Target: a formation energy of -1.076 eV/atom, within 0.100 eV/atom, among 10 crystals that contain aluminium. Candidates are calculated one at a time with HSE06 in VASP 6.6.1.

The volume per atom of each candidate is known from earlier calculations:

```
candidate         structure  volume per atom (Å³)
AlAgTe2                P3m1                 26.86
AlSb              NiAs type                 23.15
ScAlO3                  R3c                  9.78
Al2Pt          antifluorite                 17.14
NbAlO4             P2_12_12                 10.09
AlBiO3                  R3c                 11.10
Al3InO4                Amm2                 13.97
Al3GaTe2Se2S2            P1                 27.37
Al2BAs3                Imm2                 19.50
AlAgO2             P6_3/mmc                 11.04
```

The choice relies on earlier results for crystals that contain aluminium: where the volume per atom is larger, the formation energy is mostly higher.

Starting with Al3GaTe2Se2S2, the calculation gives -0.864 eV/atom.

A candidate with a smaller volume per atom should bring the value down. The next one is AlAgTe2, whose volume per atom is 26.86 Å³, and it gives -0.356 eV/atom.

The result for AlAgTe2 moved away from the target, against the rule of thumb. Volume per atom is not all that counts. The search continues. A candidate with a smaller volume per atom should bring the value down. The next one is AlSb, whose volume per atom is 23.15 Å³, and it gives -0.019 eV/atom.

For AlSb the result moved the wrong way. This shows that volume per atom alone does not determine the outcome. The search continues. A candidate with a smaller volume per atom should bring the value down. The next one is Al2Pt, whose volume per atom is 17.14 Å³, and it gives -1.014 eV/atom.

This is the crystal that was sought. The search ends.